Among 9 crystals that contain tin, one with a band gap of 2.04 eV is sought. The tolerance is 0.08 eV. Candidates are calculated one after another with PBE in CP2K 2026.2.

The formation energy of each candidate is known from earlier calculations. The table lists these values.

```
candidate           formation energy (eV/atom)
GeSnO4 (P-4m2)                           −1.21
K2Sn2O3 (R-3m)                           −1.34
V2GeSnH2 (Pmm2)                          −0.01
Ba3Zr2SnO9 (P-3m1)                       −2.90
Si5GeSnC5 (Cm)                            0.27
Si3Sn2Pb3 (P3m1)                          0.38
Hf2Ni2Sn (P4/mbm)                        −0.59
HfSi2SnO8 (Pm)                           −2.38
LaTiAlSnO6 (F-43m)                       −2.69
```

Within crystals that contain tin, the band gap is mostly smaller where the formation energy is higher. This rule from earlier results directs the search.

Candidate 1 is V2GeSnH2, with a band gap of 0.00 eV. The result is too low. So the search turns to a lower formation energy. The choice is HfSi2SnO8, at −2.38 eV/atom. Its result is 2.12 eV. The target of 2.04 eV is reached within the tolerance. This crystal is the answer, found after two runs.